Determining the strain along [001] under uniaxial stress needed for a given uniaxial stress of WMoC (Pca2_1)

We wish to determine the strain along [001] under uniaxial stress that brings the uniaxial stress of WMoC (Pca2_1) to 6.4 GPa, to within 0.7 GPa. The calculations are made in Quantum ESPRESSO 7.5 with PBEsol. The available settings are limited to -1.6, -0.8, +0.8 and +1.6 %, and the answer must be sought among these.

Our starting point is -0.8 %, which gives -3.3 GPa. The value so far is too low. We know that more stretching needs more tensile stress, so the next setting to try is +1.6 %. It gives 6.4 GPa. This lies within the tolerance, and we stop the search at this point.